## Selecting among crystals that contain phosphorus by volume per atom

This section looks for one among 11 crystals that contain phosphorus with a volume per atom of 9.347 Å³, within 0.600 Å³. Candidates are calculated one at a time with PBE+D3 in VASP.

The candidates and their known values of mean atomic mass are shown below.

| candidate | mean atomic mass (u) |
|---|---|
| Mg3P2 (Pn-3m) | 27.0 |
| Sr2CdP2 (Ibam) | 69.9 |
| In2PN (P-6m2) | 68.7 |
| B2PN (Cm) | 16.7 |
| Al2AsP (R3m) | 40.0 |
| BP (rock salt) | 20.9 |
| Al3SbAsP (P3m1) | 51.4 |
| Ga4AsP3 (Amm2) | 55.8 |
| GaBP2 (P3m1) | 35.6 |
| AlP (zinc blende) | 29.0 |
| Al2PN (P-6m2) | 24.7 |

The choice is guided by earlier results. For crystals that contain phosphorus, those with a higher mean atomic mass mostly show a larger volume per atom.

The first calculation is for Sr2CdP2. Its volume per atom is 26.855 Å³.

This lies above the target. A crystal with a lower mean atomic mass is tried next: B2PN, at 16.7 u. The result is 9.668 Å³.

B2PN gives 9.668 Å³, which meets the target.